## Finding the biaxial strain in the (010) plane at which Al2CoNi (P2/m) reaches a target mean nearest-neighbour distance

At which biaxial strain in the (010) plane does the mean nearest-neighbour distance of Al2CoNi (P2/m) reach 2.4340 Å, within 0.0030 Å? Calculations with PBEsol in VASP answer this. Runs can only be done at -1.5, -0.75, 0, +0.75 and +1.5 %. Nothing in between is available.

The search begins at +0.75 %, with a result of 2.4827 Å. So far the result is too high. It is known that stretching a crystal usually moves its atoms apart. This points to -0.75 % as the next setting, and it gives 2.4541 Å. From a linear estimate through the last two points, the target lies near -1.80 %. The closest available setting, -1.5 %, yields 2.4355 Å. This meets the tolerance, which ends the search after three runs.